Which of 9 crystals that contain selenium has a minimum direct gap of 1.035 eV, within 0.100 eV? To find out, we run HSE06@PBE calculations in GPAW, one candidate per run. One thing to keep in mind is that the structures were relaxed beforehand with a different method, r2SCAN.

For every candidate, we already know the mean atomic mass, listed here:

| candidate | structure | mean atomic mass (u) |
|---|---|---|
| Mg2Zn2SeS3 | P3m1 | 44.32 |
| Ca3SeS2 | P-6m2 | 43.89 |
| ZnCd5Se5S | Cm | 87.86 |
| GeSnSe4 | I-4 | 84.54 |
| Ge6Te5Se | Cm | 96.06 |
| Mg3Se2S | P-3m1 | 43.82 |
| Cd7HgSe8 | P3m1 | 101.20 |
| SrAl2Se4 | Cccm | 65.35 |
| Zn3TeSeS | P3m1 | 72.46 |

So for crystals that contain selenium, earlier results say the mean atomic mass and the minimum direct gap mostly move in opposite directions. A higher mean atomic mass tends to mean a smaller minimum direct gap, and we pick on that basis. We start with SrAl2Se4, whose minimum direct gap comes out as 4.010 eV. That is too high, so a crystal with a higher mean atomic mass comes next: Ge6Te5Se, with a mean atomic mass of 96.06 u. It gives 1.012 eV. That matches 1.035 eV, so the search ends here after two runs.